The question is which pressure brings the volume per atom of ZrTaNb4N6 (C2/m) to 10.56 Å³, within 0.01 Å³. Calculations with PBEsol in VASP answer it. The available settings are 0, 2.5, 5 and 7.5 GPa. No others can be run.

Run one is at 2.5 GPa. It gives 10.64 Å³. So far the result is too high. Since pressure lowers the volume per atom, the next setting is 7.5 GPa. It gave 10.48 Å³.

A straight line through the last two runs reaches the target near 5.0 GPa. The nearest available setting is 5 GPa. It gives 10.56 Å³. The value falls inside the tolerance. The search took three runs in all.